Which of 13 point defects in crystals that contain silicon has a maximum gap near the Fermi level of 5.0 eV, within 0.2 eV? We calculate the maximum gap near the Fermi level for one candidate at a time, with PBE in the unnamed code.

Here is the distance to the site's neighbours of each candidate, as known from earlier calculations.

```
candidate	crystal structure	defect	mean distance to neighbours (Å)
Si7Ge	Pm	P-doped, cell of 32 atoms	2.375
TiSiC2	R3m	P-doped, cell of 48 atoms	2.341
VCoSi	half-Heusler	Fe-doped, cell of 48 atoms	2.338
SiO2	P3_121	16.7% Al	1.744
Y2Si2O7	C2/m	25% Ga	1.840
ZnSiN2	Pna2_1	Ga-doped, cell of 32 atoms	1.928
Hf2SiGeO8	I-4	Sb-doped, cell of 60 atoms	1.998
ScInSi2O7	C2	Cd-doped, cell of 44 atoms	2.354
SiC	P3m1	2.86% P	1.831
SiS2	–	Ga-doped, sheet, cell of 24 atoms	2.308
Zn2SiGeAs4	I-4	Al-doped, cell of 32 atoms	2.461
ZrHfSi2O8	I-4m2	Nb-doped, cell of 48 atoms	2.188
HfSi5N8	Pm	Ce-doped, cell of 42 atoms	2.163
```

Earlier results for point defects in crystals that contain silicon show that those with a larger distance to the site's neighbours mostly have a smaller maximum gap near the Fermi level. We use this to guide the choice. P-doped Si7Ge goes first. It gives 0.4 eV. This is too low. So we pick a crystal with a smaller distance to the site's neighbours: SiO2 with 16.7% Al, with 1.744 Å. It gives 5.1 eV. So this crystal is the one we want. The search ends.